Target: a density of 2.436 g/cm³ for Al5B2P7 (Imm2), within 0.006 g/cm³. The biaxial strain in the (001) plane is varied. Runs use PBEsol in VASP. Runs are available only at -1.5, 0, +1.5 and +3 %.

The first run is at 0 %. It gives 2.515 g/cm³. Current value: too high. It is known that stretching a crystal usually lowers its density. That points to +3 %, which gives 2.433 g/cm³. This is within the tolerance. The search ends. For exactly 2.436 g/cm³, interpolation between runs gives about +2.89 %.